**Selection among crystals of space group P-6m2 by electronic permittivity**

From a set of 16 crystals of space group P-6m2, a crystal with an electronic permittivity of 5.43 is sought, with a tolerance of 0.10. The electronic permittivity is computed for one candidate at a time using PBEsol in VASP. The table below lists the previously calculated band gap for each of the candidates.

```
candidate     band gap (eV)
Ca3SeS2                1.75
KCaCO3F                4.38
CaPbO2                 1.43
Al2CuAgO4              1.22
YGaIn2O6               1.41
Cs3BrCl2               4.46
K3IBr2                 3.46
ScAlBi2O6              1.15
CsRbMg2I3Br3           3.34
NaCdCO3F               2.09
AlGaIn2O6              1.79
Ba3SeS2                2.01
Mg2BrCl3               2.86
Sc2CuAgO4              1.99
SnSiO4                 2.77
Rb2Mg2I3Br3            3.25
```

In earlier results for crystals of space group P-6m2, those with a larger band gap have mostly shown a lower electronic permittivity. The search makes use of this relation when selecting candidates.

The search begins with AlGaIn2O6. Its electronic permittivity is calculated to be 4.23. Since the result falls short of the target, the next candidate should have a smaller band gap. ScAlBi2O6, at 1.15 eV, is selected and yields 5.68. A straight line through the last two results places the target at a band gap of about 1.26 eV. Of the remaining candidates, Al2CuAgO4 comes closest, at 1.22 eV, and gives 5.83. The result for Al2CuAgO4 moved away from the target, contrary to the rule of thumb, which shows that the band gap is not the only factor. The search continues. As the result is too high, a candidate with a larger band gap is taken next. For CaPbO2 (1.43 eV), the calculation gives 6.51. The outcome for CaPbO2 runs against the rule of thumb, as it moves away from the target. The band gap is therefore not a complete guide, and further candidates are considered. Being above the target, this result points to a crystal with a larger band gap. Ca3SeS2, whose band gap is 1.75 eV, gives 5.46. This crystal meets the criterion, and no further candidates need to be examined.